### Picking a crystal by its band gap among crystals of space group I4_1/a

The goal: among 12 crystals of space group I4_1/a, find a band gap of 0.941 eV. Within 0.200 eV is fine. The band gap comes from PBE, run in Quantum ESPRESSO 7.5, candidate by candidate.

First, the formation energy of each candidate. These come from earlier calculations.

\begin{tabular}{lr}
\hline
candidate & formation energy (eV/atom) \\
\hline
SrWO4 & -2.666 \\
YMn2O4 & -2.324 \\
CaZnF4 & -3.110 \\
CaMoO4 & -2.562 \\
ScTaO4 & -3.117 \\
KCoO4 & -0.714 \\
YVO4 & -3.010 \\
HfV2H4 & -0.319 \\
KMoO4 & -1.712 \\
ZrHfS4 & -1.341 \\
ZrV2H4 & -0.345 \\
LuVO4 & -3.011 \\
\hline
\end{tabular}

Earlier results for crystals of space group I4_1/a show a pattern. Those with a higher formation energy mostly have a smaller band gap. We use that to pick the next candidate. First candidate: CaMoO4. Result: 3.383 eV. The value is too high, so we move to a higher formation energy. We take ZrHfS4 (-1.341 eV/atom) and get 1.071 eV. This crystal fits. The search ends here.